Which of 10 crystals of space group Cm that contain nitrogen has a band gap of 1.83 eV, within 0.04 eV? The band gap is calculated for one candidate at a time with LDA in GPAW. The structures used here come from an earlier relaxation with PBEsol.

The mean atomic mass of every candidate is already known. The table lists it.

| candidate | mean atomic mass (u) |
|---|---|
| Y3Al5N8 | 32 |
| AlGa4InN6 | 42 |
| AlInB6N8 | 20 |
| Ta4WMoC2N4 | 90 |
| Sc3GaInN5 | 39 |
| YSc3B2N6 | 27 |
| Ga3B3As2N4 | 37 |
| ScGaIn2N4 | 50 |
| YSc3Al2N6 | 30 |
| YSc3Ga2N6 | 37 |

Among crystals of space group Cm that contain nitrogen, a higher mean atomic mass has in earlier results mostly gone together with a smaller band gap. The search draws on this tendency. Starting with YSc3Al2N6, we obtain 1.99 eV. The result exceeds the target. We therefore turn to Ga3B3As2N4, whose mean atomic mass of 37 u is higher. Its value is 1.60 eV. By a linear estimate from the last two results, the target corresponds to a mean atomic mass near 33 u. The closest remaining candidate is Y3Al5N8 (32 u), which yields 1.84 eV. The result falls within the tolerance around the target. This crystal is therefore the one looked for, found after three runs.